## Finding the thickness of a film with (11-20) faces that gives HfWN2 (P-6m2) a target density of states near the Fermi level

Using SIESTA at the PBEsol level, we searched for the thickness of a film with (11-20) faces giving HfWN2 (P-6m2) a density of states near the Fermi level of 0.55 states/eV per atom, within 0.02 states/eV per atom. Before the calculations, the structures were relaxed using PBE. We can carry out calculations at 4.4, 5.9, 7.4 and 8.8 Å, and at no other settings.

Starting at 5.9 Å, we obtain 0.67 states/eV per atom. That is too high, and one run does not show which way to go, so we tried 4.4 Å next, which gives 0.80 states/eV per atom. Wrong direction: the other side, at 8.8 Å, yields 0.47 states/eV per atom. The target is enclosed by 5.9 Å and 8.8 Å. A run at 7.4 Å, between them, yields 0.56 states/eV per atom. That is within the tolerance of the target, so the search stops here.

For reference, the table below gives every run in the order it was made.

| thickness (Å) | DOS within 0.2 eV of the Fermi level (states/eV per atom) |
|---|---|
| 5.9 | 0.67 |
| 4.4 | 0.80 |
| 8.8 | 0.47 |
| 7.4 | 0.56 |